Among 11 films with (001) faces, a crystal with an electron affinity of 2.617 eV (tolerance 0.100 eV) is sought. Candidates are calculated one after the other with PBE using Quantum ESPRESSO 7.5. Prior to these calculations, all structures were relaxed using PBEsol.

For each candidate, the band gap from earlier calculations is given in the table below.

| candidate | crystal structure | film | band gap (eV) |
|---|---|---|---|
| ScN(001) | rock salt | 4.5 Å | 0.5 |
| LiMgN(001) | Pnma | 12.5 Å | 0.5 |
| Sr4H7F(001) | – | 14 Å, F at the surface | 3.0 |
| NaCl(001) | rock salt | 14.0 Å | 5.1 |
| GeO2(001) | rutile | 5.8 Å | 2.3 |
| Sn3Se2O4(001) | – | 8 Å, Se at the surface | 0.7 |
| SnSO(001) | P2_13 | 11.5 Å | 1.1 |
| HfGeO4(001) | P2/c | 9.9 Å | 2.6 |
| SiGeO4(001) | P2_1/c | 9.4 Å | 2.7 |
| MgO(001) | rock salt | 8.4 Å | 3.6 |
| Sr4H7Br(001) | – | 14 Å, Br at the surface | 3.3 |

Among films with (001) faces, those with a larger band gap have mostly been found to have a smaller electron affinity. The choice is guided accordingly.

The search is begun with SnSO(001), for which 5.172 eV is obtained. Since the result is too high, a larger band gap is required. The candidate Sr4H7Br(001) (3.3 eV) gives 2.625 eV. For Sr4H7Br(001), 2.625 eV is found, which satisfies the target. In all, two runs were required.